### Which of the crystals of space group P-4m2 has the wanted density

The task is to find, among 9 crystals of space group P-4m2, a crystal whose density is 5.9 g/cm³ within 0.1 g/cm³. Calculations with LDA in GPAW treat one candidate after another.

For every candidate, the mean atomic mass is known in advance:

\begin{tabular}{lr}
\hline
candidate & mean atomic mass (u) \\
\hline
Cd2SeS & 84 \\
In2SbAs & 107 \\
Be4Te3Se & 62 \\
Zn2TeS & 73 \\
Ga2AsN & 57 \\
Cd2TeS & 96 \\
Hf2Ni2GeSn & 111 \\
CdSiBi2 & 140 \\
Hg2TeS & 140 \\
\hline
\end{tabular}

Within crystals of space group P-4m2, earlier results link a higher mean atomic mass to a higher density in most cases. This points the search to the next candidate. For Cd2TeS, calculated first, the result is 5.7 g/cm³. The result is below the target. We turn to In2SbAs, whose mean atomic mass is higher at 107 u, and obtain 5.9 g/cm³. With a value this close to the target of 5.9 g/cm³, this crystal is the answer, found after two runs.